### Worked example: searching crystals of space group R3 for a target formation energy

Let us find, among 14 crystals of space group R3, one whose formation energy is -0.614 eV/atom within 0.100 eV/atom. We calculate the candidates one by one with r2SCAN in the unnamed code. Earlier calculations give the volume per atom for each candidate, as listed here.

| candidate | volume per atom (Å³) |
|---|---|
| Sc2AlGaO6 | 10.2 |
| MgZnSn2O6 | 11.3 |
| Ni4PtSi3 | 11.8 |
| Mg2TiGeSe6 | 22.6 |
| YSc2InO6 | 12.6 |
| AlGaIn2Se6 | 23.4 |
| LuSc3Al2Ga2O12 | 10.3 |
| TaWMoAs3 | 16.6 |
| Hg6Se5S | 29.0 |
| LiTa2AgS6 | 19.8 |
| NaZr2BiO6 | 13.7 |
| MgZnSiGeO6 | 9.3 |
| LiNbAgSbO6 | 11.4 |
| ScIn3O6 | 12.5 |

This trend holds for crystals of space group R3 in earlier results: a larger volume per atom mostly comes with a higher formation energy. It helps us decide which candidate to try.

As a first try we take LuSc3Al2Ga2O12. The calculated formation energy is -3.224 eV/atom. Being below the target, the result points to a larger volume per atom. For AlGaIn2Se6 (volume per atom 23.4 Å³), the calculation gave -0.670 eV/atom. That matches the target of -0.614 eV/atom, so the search ends with this crystal.